Our question: at what biaxial strain in the (0001) plane does the density of Si2Ge3Pb (P3m1) reach 5.232 g/cm³, within 0.008 g/cm³? We answer it with MACE-MPA-0 calculations in MACE. The available settings are 0, +0.75, +1.5 and +2.25 %. No values in between can be computed here.

We start at 0 %. The result is 5.384 g/cm³. Physics tells us that stretching a crystal usually lowers its density. The value is too high, so we step to +0.75 %. The result is 5.334 g/cm³.

From a straight line through the last two results, we expect the target near +2.28 %. The nearest setting on offer is +2.25 %. There we get 5.232 g/cm³. This is close enough to the target of 5.232 g/cm³. We stop here.